I looked among 12 films with (110) faces for an ionisation energy of 3.868 eV, within 0.100 eV. The ionisation energy was calculated for one candidate after another, with PBEsol in VASP. The structures used here were relaxed beforehand with PBE.

For each candidate, the band gap is already known from earlier calculations. I collect these values in the following table.

```
candidate,crystal structure,film,band gap (eV)
AlCuS2(110),I-42d,5.7 Å,1.1
CdF2(110),fluorite,9.7 Å,2.6
Li5I3Br2(110),–,"11 Å, Br at the surface",3.3
CsAu(110),CsCl type,6.2 Å,1.8
Ge(110),diamond,"10.2 Å, H-capped",0.5
RbNaICl(110),P4mm,12.9 Å,3.8
GeSnO4(110),I4_1md,9.4 Å,1.5
GeSn(110),zinc blende,"4.4 Å, H-capped",1.4
AgGaS2(110),I-42d,6.1 Å,1.9
TiC(110),zinc blende,6.7 Å,0.3
YSc2AlN4(110),–,"10 Å, Al at the surface",0.4
ZnGeP2(110),I-42d,7.8 Å,0.7
```

For films with (110) faces, earlier results indicate that a larger band gap mostly goes with a higher ionisation energy, and I chose the candidates with this in mind.

The first candidate is GeSnO4(110), and its ionisation energy comes out as 8.011 eV.

The result lies above the target, so the next candidate was TiC(110), with a smaller band gap of 0.3 eV. Its result is 3.813 eV.

This crystal meets the target of 3.868 eV, and I ended the search here.